Using GPAW with HSE06@PBE, the band gap is calculated for candidates from 12 crystals that contain bromine, one at a time, until one reaches 1.393 eV within 0.200 eV. Structural relaxation was carried out separately, with r2SCAN, before the present calculations were run. The candidates, with their previously known mean atomic masses, are these:

| candidate | structure | mean atomic mass (u) |
|---|---|---|
| InBr3 | R-3c | 88.63 |
| Cs2Ag4BrCl5 | Amm2 | 79.54 |
| CaBrCl | P2/m | 51.81 |
| SrBrCl | Cmmm | 67.66 |
| Li6BrClO2 | P4/mmm | 18.90 |
| Tl3SbBr6 | Fm-3m | 121.43 |
| Li2BrCl | R-3m | 32.31 |
| Tl2SeBr6 | Fm-3m | 107.46 |
| InAgBr4 | P2_1/c | 90.38 |
| K3SiBr7 | P4/mbm | 64.06 |
| CaLiBr3 | cubic perovskite | 57.35 |
| Cs3ZnBr5 | I4/mcm | 95.96 |

Earlier results for crystals that contain bromine show that those with a higher mean atomic mass mostly have a smaller band gap, and this guides the choice of candidates. First to be calculated is SrBrCl, with a band gap of 6.037 eV. With the value above the target, a candidate with a higher mean atomic mass is needed, and Tl3SbBr6 (121.43 u) gives 1.289 eV. That matches the target of 1.393 eV to within tolerance, so this crystal is the one sought, found after two runs.